The aim was to identify, among 9 crystals of space group Fm-3m, a crystal whose formation energy equals -0.37 eV/atom to within 0.09 eV/atom. Calculations at the r2SCAN level were run with the unnamed code for one candidate at a time.

The mean atomic mass was available for every candidate in advance and is tabulated below.

```
candidate	mean atomic mass (u)
Sr2ZrSnO6	48.1
LiTl2SbI6	129.9
YNbCd2O6	50.3
SrMnF6	32.1
AlPt7	174.1
SrCaSn2O6	46.1
Sr2TiSnO6	43.8
Y6Al2O	67.0
Sr2HfSnO6	56.8
```

In earlier results for crystals of space group Fm-3m, candidates with a higher mean atomic mass mostly showed a higher formation energy as well. The search is directed accordingly.

The first candidate was YNbCd2O6, for which a formation energy of -2.13 eV/atom was obtained. Since the last result was too low, a candidate with a higher mean atomic mass was taken. For AlPt7 (174.1 u), -0.35 eV/atom was obtained. This crystal meets the tolerance and is recorded as the result of the search, which required two runs.